**A search among crystals with the wurtzite structure for a given band gap**

The question here is which of 10 crystals with the wurtzite structure has a band gap of 1.8 eV, within 0.2 eV, where the band gap is calculated with MS2 in GPAW one candidate at a time. These calculations start from structures that had already been relaxed with PBE. The following table lists the mean atomic mass of all candidates, which is already available.

```
candidate  mean atomic mass (u)
SiGe                       50.4
SiSn                       73.4
GaP                        50.3
PtSi                      111.6
AlAs                       51.0
InN                        64.4
GaN                        41.9
BN                         12.4
AlN                        20.5
AlP                        29.0
```

To pick candidates, we rely on what earlier results for crystals with the wurtzite structure show: those with a higher mean atomic mass mostly have a smaller band gap. A first calculation for BN gives a band gap of 5.7 eV. The target lies below this value. The next crystal should have a higher mean atomic mass, and SiSn, at 73.4 u, is chosen. Its result is 0.6 eV. A linear estimate based on the last two results points to a mean atomic mass of about 59.0 u. Among the candidates still open, InN (64.4 u) is nearest, giving 0.0 eV. Contrary to the rule of thumb, InN takes us further from the target, which shows that the mean atomic mass alone does not decide the outcome. We carry on from here. Because the result is too low, we choose GaN next, whose mean atomic mass of 41.9 u is lower. Its value is 1.8 eV. This crystal therefore fulfils the search, which ends after four runs.